Calculations with PBE+D3 in VASP were used to find the thickness of a film with (110) faces at which InSb (zinc blende) attains a minimum direct gap of 0.793 eV, within 0.020 eV. The structures used had been relaxed beforehand with PBE. Runs are restricted to the settings 7, 9.4, 11.7 and 14.1 Å.

At 9.4 Å, the first calculation yielded 0.705 eV.

As the value was too low and the direction of change was not yet known, a second run was made at 7 Å. It gave 0.780 eV.

The value agrees with the target of 0.793 eV within the tolerance, and the search was therefore stopped after two runs.